Problem: find the share of Sn replaced by Si for which the lattice parameter c of Sn (I4_1/amd) equals 3.168 Å within a tolerance of 0.010 Å. Calculations use PBE in GPAW 26.7.0. Consider only 0, 12.5, 50, 75 and 100 %, since runs at any other setting are not possible here.

At 0 %, the calculation yields 3.199 Å. At the outermost setting the value is too high. The remaining candidates all lie on one side, and the next is 50 %. This run gives 3.044 Å. The line through the two most recent results meets the target at roughly 10 %. Rounded to an available setting, this is 12.5 %, giving 3.148 Å. The search ends without a setting that meets the target 3.168 Å. The results for the neighbouring settings 0 % and 12.5 % bracket it, yet both lie outside the tolerance. Setting 12.5 % comes closest, with 3.148 Å. By linear interpolation, the target would be reached at about 8 %.